Finding a match in electron affinity among sheets that contain sulfur

The question is which of 9 sheets that contain sulfur has an electron affinity of 4.84 eV, within 0.06 eV. I calculated the electron affinity with PBE+D3(BJ) in the unnamed plane-wave code, one candidate at a time. Here is the mean nearest-neighbour distance for each candidate, taken from earlier calculations:

```
candidate          form  mean nearest-neighbour distance (Å)
WS2            2 layers                                2.409
SnS2           5 layers                                2.584
SiS2           3 layers                                2.139
HfSn2SeS5  single layer                                2.569
ZrSnS4         2 layers                                2.557
PtSnSe2S2      2 layers                                2.479
Sb2S3          3 layers                                2.533
Zr3HfS8    single layer                                2.552
HfS2           2 layers                                2.543
```

What helps here is that, in earlier results for sheets that contain sulfur, a larger mean nearest-neighbour distance has mostly come with a larger electron affinity. So the mean nearest-neighbour distance can guide which one to check.

First up: HfS2, with an electron affinity of 5.19 eV.

That's too high, so next is a crystal with a smaller mean nearest-neighbour distance: PtSnSe2S2, at 2.479 Å. It gives 4.82 eV.

This crystal fits 4.84 eV, which means the search is over after two runs.